## SiC (wurtzite): shear strain between [11-20] and [1-100] required for a given band gap

The question was at which shear strain between [11-20] and [1-100] the band gap of SiC (wurtzite) would be 1.625 eV, with a tolerance of 0.020 eV. It was answered by runs with PBEsol in the unnamed plane-wave code. The runs were restricted to the following settings: 0, +2.25, +4.5 and +6.75 %.

At +2.25 %, the starting point, the result was 2.023 eV.

The value lay above the target. Since a single run gave no direction, a second was made at +6.75 %, giving 1.625 eV.

The result lay within the tolerance around the target of 1.625 eV, so no further run was made.